Target Debye temperature among crystals of three elements

Which of 13 crystals of three elements has a Debye temperature of 173.51 K, within 20.00 K? The Debye temperature is calculated with PET-OMat-S in UPET, one candidate at a time.

The mean nearest-neighbour distance of each candidate is known from earlier calculations:

```
candidate          mean nearest-neighbour distance (Å)
CrFePt2 (P4/mmm)                                2.6595
FeRu2Pb (Heusler)                               2.7425
ScIn3Pt2 (R3m)                                  2.7588
ScHf3N (Cmcm)                                   2.3750
Si4PbC5 (P3m1)                                  1.9172
B4PN3 (Pm)                                      1.6242
Li2CrTe2 (P-4m2)                                2.7601
LiCu4S4 (P-3m1)                                 2.2723
MnZnF6 (Fm-3m)                                  1.8655
LaCuPt4 (Cmmm)                                  2.7182
Al2PN (R3m)                                     2.0376
Mn2FePt (Pmmm)                                  2.3909
Sc4GaN5 (C2/m)                                  2.2210
```

The choice is guided by earlier results for crystals of three elements: where the mean nearest-neighbour distance is larger, the Debye temperature is mostly lower.

The search starts with Si4PbC5, whose Debye temperature comes out as 709.96 K.

Too high, hence a larger mean nearest-neighbour distance. Mn2FePt, at 2.3909 Å, gives 464.38 K.

This is too high, so a crystal with a larger mean nearest-neighbour distance comes next: FeRu2Pb, with 2.7425 Å. It gives 305.30 K.

Too high. Next is Li2CrTe2, whose mean nearest-neighbour distance is larger at 2.7601 Å, giving 145.02 K.

Too low, hence a smaller mean nearest-neighbour distance. ScIn3Pt2, at 2.7588 Å, gives 186.41 K.

The value falls inside the tolerance, so the search stops with this crystal.